Of 11 crystals that contain aluminium, one with a maximum atomic spin moment of 6.87 μB, within 0.10 μB, is sought. Each candidate is calculated in turn with PBE+U in VASP. Volume per atom of the candidates, from earlier calculations:

```
candidate     structure  volume per atom (Å³)
La3Eu3Al22           Cm                  21.2
GdAl2Rh4Ge4       I-42m                  17.9
Mg2MnAlO5          Ima2                  10.6
Eu2Zn2Al7Rh3       Cmcm                  17.8
MnAlW2O8             Pc                  11.2
Eu3Al2GaSi3    P6_3/mmc                  23.7
AlCoHgO4           Imma                  11.1
GdAl8Fe4         I4/mmm                  14.7
Cr5AlFe6O16          Cm                  11.0
MnAl2O4F           P3_2                  13.7
MnAlInO4           Imma                  11.9
```

Among crystals that contain aluminium, a larger volume per atom has mostly gone with a larger maximum atomic spin moment in earlier results. The choice of candidate follows this trend.

1. For MnAlW2O8, the first candidate, the maximum atomic spin moment is 4.57 μB.
2. The result falls short of the target. Next: GdAl8Fe4, whose volume per atom is larger (14.7 Å³). Result: 6.96 μB.

This crystal is the one sought, and the search ends.